Which of 10 crystals of three elements has a band gap of 1.39 eV, within 0.20 eV, is settled here by calculating the candidates one after another with LDA in the unnamed plane-wave code. Listed in the following table is the formation energy of each candidate, as obtained in earlier calculations.

| candidate | formation energy (eV/atom) |
|---|---|
| MgSnO2 (Pmm2) | −2.0028 |
| CoCuAg2 (P4/mmm) | 0.3114 |
| Li8SiO6 (P6_3cm) | −2.4352 |
| ZrHfC (Pmn2_1) | −0.6383 |
| TiWC2 (R-3m) | −0.5364 |
| In4SbAs3 (P-43m) | −0.1537 |
| Al3InSb4 (R3m) | −0.1230 |
| Zn3SnO4 (C2/m) | −1.3547 |
| MgSiO3 (R-3) | −3.1291 |
| Si2N2O (Cmc2_1) | −1.9664 |

For crystals of three elements, earlier results indicate that a higher formation energy usually comes with a smaller band gap. The search uses this as a guide. Starting with CoCuAg2, the calculation gives 0.00 eV. Since the value is too low, a crystal with a lower formation energy is chosen next. This is In4SbAs3, with −0.1537 eV/atom, and it gives 0.00 eV. With the value too low, TiWC2 follows, having a lower formation energy of −0.5364 eV/atom. It gives 0.00 eV. To bring the value up, the next candidate is Zn3SnO4, whose formation energy is lower at −1.3547 eV/atom. The result is 0.78 eV. Drawing a straight line through the last two results places the target near a formation energy of −1.9947 eV/atom. The closest remaining candidate is MgSnO2, with −2.0028 eV/atom, which yields 1.31 eV. The tolerance is satisfied, which identifies this crystal as the one the search was looking for.